Search over share of W replaced by Ta for a target lattice parameter b of WSiGe (Cm)

At which share of W replaced by Ta does the lattice parameter b of WSiGe (Cm) reach 3.302 Å, within 0.002 Å? Calculations with PBEsol in the unnamed plane-wave code are used to find it. The choice of setting is restricted to 0, 25, 50, 75 and 100 %.

A first calculation at 25 % yields 3.259 Å.

This is under the target. A second point is needed to see which way to move, so the next run is at 0 %: 3.255 Å.

The last step went in the wrong direction, so the next run is at 50 %, on the other side. It gives 3.275 Å.

Still short of the target in the same direction, so the next run is at 75 %. It gives 3.296 Å.

The last step went in the right direction but not far enough. The next run, at 100 %, goes further and gives 3.302 Å.

That meets the target of 3.302 Å. Search complete.